We sought, among 10 crystals that contain carbon, a crystal with a density of 5.826 g/cm³, within 0.200 g/cm³. The density was calculated for one candidate at a time with r2SCAN in VASP.

The following table gives the known mean atomic mass for every candidate.

| candidate | structure | mean atomic mass (u) |
|---|---|---|
| SiC | P1 | 20.05 |
| YNiC2 | Amm2 | 42.91 |
| CoC | rock salt | 35.47 |
| Se2C | Cmce | 56.65 |
| SiC2 | P-3m1 | 17.37 |
| TiCO3 | R-3c | 21.57 |
| Ta4C3 | Pm-3m | 108.55 |
| Mg2C3 | C2/m | 16.93 |
| AlSi3C | R-3m | 24.65 |
| Be2C | antifluorite | 10.01 |

Previous results for crystals that contain carbon show a general tendency for the density to be higher when the mean atomic mass is higher, and candidates were chosen with this in mind. Starting with Mg2C3, the calculated density is 2.588 g/cm³. The result is under the target, so we moved to YNiC2, a crystal with a higher mean atomic mass (42.91 u). Its value is 5.883 g/cm³. The search thus ends with this crystal, whose value agrees with the target of 5.826 g/cm³ within the tolerance.